### Tuning the volume per atom of Ta3V3GaGe (R3) by biaxial strain in the (10-10) plane

The aim is to find the biaxial strain in the (10-10) plane at which Ta3V3GaGe (R3) has a volume per atom of 15.049 Å³, to within 0.020 Å³. Calculations were carried out with PET-MAD-S 1.6 in UPET 0.3.1. Runs can be carried out at -1.5, -0.75, 0, +0.75 and +1.5 % and at no other settings.

Starting at 0 %, the calculation returns 15.292 Å³.
So far the value is too high. It is known that stretching a crystal usually gives it more volume. The search therefore continues with -0.75 %, and the result is 15.174 Å³.
According to a straight line through the last two values, the target should be met at roughly -1.54 %. The run at -1.5 %, the nearest setting available, gives 15.055 Å³.
As this lies within the tolerance around the target value, 15.049 Å³, the search stops here after three runs.

The runs described above are listed below in the order in which they were carried out.

| strain (%) | volume per atom (Å³) |
|---|---|
| 0 | 15.292 |
| -0.75 | 15.174 |
| -1.5 | 15.055 |